Target: a density of 5.903 g/cm³ for TaO2F (P4_2/mmc), within 0.040 g/cm³. The biaxial strain in the (001) plane is varied, and each run is calculated with PET-OMat-S in UPET. Runs can be made at -3, -1.5, 0, +1.5 and +3 % and at no other settings.

Starting at 0 %, the result is 6.260 g/cm³.

Because stretching a crystal usually lowers its density, a value that is too high points to the next setting, +3 %. It gives 5.919 g/cm³.

The result meets the target of 5.903 g/cm³ within tolerance, so the search stops here, after two runs.